Finding the biaxial strain in the (0001) plane that gives GaAlN2 (P3m1) a target minimum direct gap

We search for the biaxial strain in the (0001) plane at which the minimum direct gap of GaAlN2 (P3m1) reaches 3.044 eV within 0.010 eV, computing each run with LDA in SIESTA. Runs are possible only at 0, +0.8, +1.6 and +2.4 %, and the search therefore stays within this set.

The first run, at 0 %, gives 3.078 eV. An extreme setting opens the search, and its result exceeds the target. The remaining candidates therefore all lie on one side. The protocol now runs +0.8 % and records 3.041 eV.

That meets the tolerance, so no further run is needed. An interpolation between the runs gives 3.044 eV at roughly +0.735 %.